Sequential PBEsol calculations in VASP 6.6.1 are used to identify, among 8 point defects in crystals that contain arsenic, a crystal with a change in volume per atom of 1.98 % within 0.20 %.

For each candidate, the distance to the site's neighbours is available from earlier calculations and is given in the table below.

```
candidate  crystal structure                                            defect  mean distance to neighbours (Å)
Al2AsP                   R3m                        Se-doped, cell of 32 atoms                             2.54
In4SbAs3               P-43m                                            25% Cd                             2.66
In6As5N                 P31m                        Ga-doped, cell of 36 atoms                             1.97
Al3SbAs2                Imm2                        Si-doped, cell of 30 atoms                             2.45
GaInSbAs                  Pm                                             25% S                             2.54
Fe2As                 P4/nmm                        Zn-doped, cell of 24 atoms                             2.53
CsY2AsC                 P4mm                        Si-doped, cell of 30 atoms                             2.82
NaZnAs                P4/nmm  25% Te, +2.25% biaxial strain in the (001) plane                             2.80
```

Candidates are ordered using a trend found earlier for point defects in crystals that contain arsenic, in which a larger distance to the site's neighbours mostly goes with a larger change in volume per atom.

For Si-doped Al3SbAs2, the first candidate, the calculated change in volume per atom is −1.75 %. The value falls short of the target. Si-doped CsY2AsC, whose distance to the site's neighbours is larger at 2.82 Å, is calculated next. It gives 4.53 %. From a linear fit to the last two results, the target corresponds to a distance to the site's neighbours near 2.67 Å. In4SbAs3 with 25% Cd, at 2.66 Å, is calculated next: −1.52 %. Assuming a straight line through the last two results, the target lies at a distance to the site's neighbours of about 2.75 Å. NaZnAs with 25% Te (2.80 Å) is closest and yields 2.85 %. The search concludes with a negative result. From the values obtained and the guiding rule, the distance to the site's neighbours of the sought crystal is bounded by 2.66 Å and 2.80 Å. No untried candidate falls between these bounds. The closest result, 2.85 %, was obtained for NaZnAs with 25% Te, after four runs in total.